## Screening crystals of space group P4mm that contain ruthenium by Drude plasma energy

One of 10 crystals of space group P4mm that contain ruthenium is to be found whose Drude plasma energy is 5.83 eV, to within 0.09 eV. PBEsol calculations in VASP 6.6.1 treat one candidate at a time. The Fermi velocity of each candidate is known from earlier calculations and listed below.

```
candidate  mean Fermi velocity (×10⁵ m/s)
TaIrRuGe                             5.73
TiNbPtRu                             3.46
CuRuMo2                              2.60
TiAlPtRu                             3.35
Nb2CuRu                              3.46
CuPtIrRu                             4.87
AlCuIrRu                             2.74
NbCuPtRu                             3.51
NiCuIrRu                             3.37
IrRuSiGe                             4.99
```

Since earlier results for crystals of space group P4mm that contain ruthenium mostly pair a higher Fermi velocity with a higher Drude plasma energy, the search is guided by the Fermi velocity.

For TaIrRuGe, the first candidate, the Drude plasma energy is 6.38 eV.

Too high, so next a crystal with a lower Fermi velocity: IrRuSiGe, at 4.99 ×10⁵ m/s. It gives 5.82 eV.

That is the crystal we were looking for, found after two runs.